Which of the crystals of space group R3m has the minimum direct gap we want

Which of these 10 crystals of space group R3m has a minimum direct gap of 3.153 eV, within 0.300 eV? We find out by calculating minimum direct gap for one candidate after another with GLLB-SC in GPAW 26.7.0. The structures themselves were relaxed beforehand with r2SCAN.

Here's the mean atomic mass of each candidate, which we already know:

```
candidate,mean atomic mass (u)
MgHgSe2,96
KClO3,25
CsGeCl3,62
NbCu3Se3S,69
RbBrO3,43
RbClO3,34
Rb2IBrO6,47
MgHgS2,72
HfGe2N4,54
MgHgTe2,120
```

For crystals of space group R3m, a higher mean atomic mass has mostly gone with a smaller minimum direct gap in earlier results, so that's a useful guide here.

Starting with KClO3, the result is 7.777 eV.

Since the result is above the target, we pick MgHgS2 with its higher mean atomic mass of 72 u. That gives 1.830 eV.

A straight line through the last two results puts the target at a mean atomic mass of about 62 u. The closest remaining candidate is CsGeCl3, at 62 u, and it gives 3.228 eV.

So the search stops here: this crystal is the one, found after three runs.